**Searching crystals of space group Pn-3m for a target density**

Among 13 crystals of space group Pn-3m, we want one whose density comes to 6.68 g/cm³, within 0.20 g/cm³. Calculations run one candidate at a time with PBE in the unnamed plane-wave code.

We already have the mean atomic mass for all candidates, as listed below.

```
candidate,mean atomic mass (u)
HfSi2B2,51.26
Li3O2,10.56
Sn2O,84.47
Ba2O,96.89
AlO2,19.66
Sb2S,91.86
TaSi2,79.04
Cd3TeO2,82.80
B2Te,49.74
B2N,11.88
SnC2,47.58
GaC2,31.25
Hg2Pb,202.79
```

Earlier results for crystals of space group Pn-3m show that those with a higher mean atomic mass mostly have a higher density, which helps choose where to look next.

Our first calculation is for B2N and gives 2.67 g/cm³. That is too low, so a crystal with a higher mean atomic mass is next: Ba2O, whose mean atomic mass is 96.89 u. It gives 4.25 g/cm³. Below the target. Hg2Pb has a higher mean atomic mass, 202.79 u, and gives 6.73 g/cm³. With that, the crystal we were after is found, after three runs.